## Finding the share of Se replaced by Te at which HfSeS (single layer) attains a chosen mean nearest-neighbour distance

I sought the share of Se replaced by Te at which the mean nearest-neighbour distance of HfSeS (single layer) reaches 2.620 Å within 0.003 Å, using PBE calculations in CP2K 2026.2. Calculations can be carried out only at the following settings: 0, 33.3, 50, 83.3 and 100 %.

My first run used 83.3 % and gave a value of 2.640 Å. With the result above the target and no direction yet known, I tried 100 % next, which gave 2.650 Å.

The last two runs, joined by a straight line, point to about 50 %. At 50 %, the closest available setting, I obtained 2.618 Å. The result agrees with the target within the tolerance, and the search was complete after three runs.